Adjustment of share of Bi replaced by Sb to reach a specified electron affinity for Bi2TeSe2 (single layer)

The share of Bi replaced by Sb at which the electron affinity of Bi2TeSe2 (single layer) reaches 4.87 eV, within 0.01 eV, is determined from PBE calculations performed with GPAW 26.7.0. Runs could be performed at 0, 25, 50, 75 and 100 % only.

An initial run at 100 % yields 4.76 eV. The value from the first run at an extreme setting was found to be too low, which left settings on one side only. 75 % was taken next and gave 4.81 eV.

The target is estimated at roughly 45 % by a straight line through the last two points. The calculation is performed at the nearest available setting, 50 %, giving 4.83 eV. Linear estimation based on the last two runs gives a setting of about 0 %. The run at 0 %, the closest available, results in 4.88 eV. The target of 4.87 eV is thus met within the tolerance, and no further runs were required.